# Net spin moment per atom screening across crystals of space group P4/mmm

Which of these 11 crystals of space group P4/mmm reaches a net spin moment per atom of 1.03 μB, to within 0.08 μB? Candidates were calculated one by one, WC in FLEUR. Before these calculations, all crystal structures were relaxed with r2SCAN. Known densities of states near the Fermi level from earlier calculations, per candidate:

```json
[
  {"candidate": "Mn2CoPt", "DOS within 0.2 eV of the Fermi level (states/eV per atom)": 0.527},
  {"candidate": "MnAl2", "DOS within 0.2 eV of the Fermi level (states/eV per atom)": 0.541},
  {"candidate": "Mn2CoPd", "DOS within 0.2 eV of the Fermi level (states/eV per atom)": 0.547},
  {"candidate": "Ba2TiRuO6", "DOS within 0.2 eV of the Fermi level (states/eV per atom)": 0.377},
  {"candidate": "Mn4In5Ni", "DOS within 0.2 eV of the Fermi level (states/eV per atom)": 0.728},
  {"candidate": "Mn2CoNi", "DOS within 0.2 eV of the Fermi level (states/eV per atom)": 0.823},
  {"candidate": "Fe3Co2Ni", "DOS within 0.2 eV of the Fermi level (states/eV per atom)": 1.069},
  {"candidate": "Mn5Al4Ga", "DOS within 0.2 eV of the Fermi level (states/eV per atom)": 1.146},
  {"candidate": "Mn4Ga5Ni", "DOS within 0.2 eV of the Fermi level (states/eV per atom)": 0.494},
  {"candidate": "Sr2ZrRuO6", "DOS within 0.2 eV of the Fermi level (states/eV per atom)": 0.340},
  {"candidate": "ZrRuPb2O6", "DOS within 0.2 eV of the Fermi level (states/eV per atom)": 0.357}
]
```

Previous results for crystals of space group P4/mmm say that a higher density of states near the Fermi level mostly means a larger net spin moment per atom, at least within this group. The search relies on that. First candidate: ZrRuPb2O6, with a net spin moment per atom of 0.17 μB. Too low, so next a crystal with a higher density of states near the Fermi level: Mn2CoPd (0.547 states/eV per atom), which gives 2.26 μB. A linear estimate through the last two runs gives about 0.435 states/eV per atom in density of states near the Fermi level. The closest candidate not yet run is Ba2TiRuO6, at 0.377 states/eV per atom. It gives 0.08 μB. A straight line through the last two results puts the target at a density of states near the Fermi level of about 0.451 states/eV per atom. The closest remaining candidate is Mn4Ga5Ni (0.494 states/eV per atom), which gives 0.99 μB. That is close enough to 1.03 μB to be within the tolerance, so this crystal is the one sought.